### Crystals that contain ruthenium selected by formation energy

Which of 15 crystals that contain ruthenium has a formation energy of -0.4038 eV/atom, to within 0.0800 eV/atom? The formation energy is obtained candidate by candidate from LDA calculations in VASP 6.6.1. Earlier calculations give the mean nearest-neighbour distance of each candidate, as listed in the following table.

| candidate | structure | mean nearest-neighbour distance (Å) |
|---|---|---|
| PdPtRu2Si2 | P-6m2 | 2.49 |
| Ir3RuO8 | C2/m | 1.94 |
| LaCd2Ru2B | P4/mmm | 2.43 |
| Co2PtIr2Ru | Pm | 2.52 |
| Ru3Si2 | P-6m2 | 2.40 |
| Ru5Mo | Cm | 2.62 |
| HfTiRu2N2 | P4mm | 2.08 |
| NbIr2RuO8 | Cmmm | 1.96 |
| CoNi4Pt2Ru | Pmmm | 2.52 |
| CoRuSiGe | Pmn2_1 | 2.34 |
| Co7Ru | Im-3m | 2.40 |
| Ru3Ge | Cu3Au type | 2.67 |
| Sr2ZrRuO6 | P4/mbm | 2.10 |
| Ru6GeAs | R-3m | 2.48 |
| Al8Cu3Ru | C222 | 2.50 |

In earlier work on crystals that contain ruthenium, crystals with a larger mean nearest-neighbour distance were mostly found to have a higher formation energy. The search uses this tendency to select candidates.

The first candidate is Sr2ZrRuO6, with a formation energy of -2.9616 eV/atom. This is too low, so a crystal with a larger mean nearest-neighbour distance is taken next: Ru3Ge, whose mean nearest-neighbour distance is 2.67 Å. It gives 0.2425 eV/atom. The value lies above the target. The search therefore moves to Al8Cu3Ru, with a smaller mean nearest-neighbour distance of 2.50 Å, and obtains -0.2517 eV/atom. Following a straight line through the two most recent results leads to a mean nearest-neighbour distance near 2.45 Å. The next candidate is therefore LaCd2Ru2B, at 2.43 Å, giving -0.1326 eV/atom. Contrary to the guide, the result for LaCd2Ru2B lies further from the target. The mean nearest-neighbour distance alone does not decide the outcome, so the search proceeds. A result above the target calls for a crystal with a smaller mean nearest-neighbour distance. The next candidate, CoRuSiGe (2.34 Å), gives -0.4326 eV/atom. With its result inside the tolerance, this crystal is the one sought, and no further candidates are examined.